The question is which strain along [100] under uniaxial stress brings the minimum direct gap of KSc2AgO4 (C2/m) to 2.814 eV, within 0.010 eV. Calculations with PBEsol in GPAW answer it. The set of possible settings is limited to -3, -1.5, 0, +1.5 and +3 %.

At 0 %, the first result is 2.757 eV. This undershoots the target. A second setting, +1.5 %, tests the direction. The result is 2.810 eV. The result lies within the tolerance. No further runs are needed.